Using rigid-ion Morse in LAMMPS, we searched for the share of Ca replaced by Zn that brings the mean nearest-neighbour distance of CaO (rock salt) to 2.345 Å, with a tolerance of 0.009 Å. Our runs are restricted to 0, 25, 50 and 75 %, which means any answer must come from among these points.

The search opened with a run at 0 %, which gave 2.387 Å. Since the first result was too high and had come from a setting at the edge of the range, every remaining candidate lay on a single side of it. The search moved to 50 %, and this run gave 2.279 Å. A linear estimate from the latest two points places the target at roughly 19 %, and the run at the nearest setting, 25 %, returned 2.340 Å. Since this is within the tolerance, the search was complete.